The question is at which biaxial strain in the (0001) plane the effective hole mass of SiC (P6_3mc) reaches 0.725 mₑ, within 0.010 mₑ. I answered it with PBE calculations in Quantum ESPRESSO. The choice is limited to -1, 0, +1 and +2 %, so any answer has to be one of those.

A first calculation at +2 % comes out at 0.512 mₑ. The first run already used the setting at the end of the range, and the value came out too low. That leaves only the settings on one side to try, so the next run was +1 %. It gave 0.611 mₑ. Fitting a straight line to the last two runs suggests -0.2 %. The closest setting on offer is 0 %, and the result is 0.614 mₑ. The direction was right, but the change was too small. Going further, to -1 %, gives 0.725 mₑ. That is within the tolerance, so the search stops here.